Which share of S replaced by Sb gives PtS2 (CdI2 type) the wanted lattice parameter a

At what share of S replaced by Sb does the lattice parameter a of PtS2 (CdI2 type) come to 3.5851 Å within 0.0040 Å? I determined this with r2SCAN+rVV10 calculations in the unnamed code. The available runs cover 0, 2.78, 5.56 and 8.33 % and nothing in between.

My first calculation is at 0 %. It gives 3.5523 Å.
My first run used a setting at one end of the available range, and the value came out too low. That left only the settings on one side. I ran 2.78 % next, and it gave 3.5741 Å.
Since the last step fell short, I continue to 5.56 % and get 3.5937 Å.
No available setting hits the target of 3.5851 Å within the tolerance. It lies between the results of 2.78 % and 5.56 %, which are next to each other. Of these two, 5.56 % comes closest, giving 3.5937 Å. By a straight line between them, the target would be reached at about 4.3 %.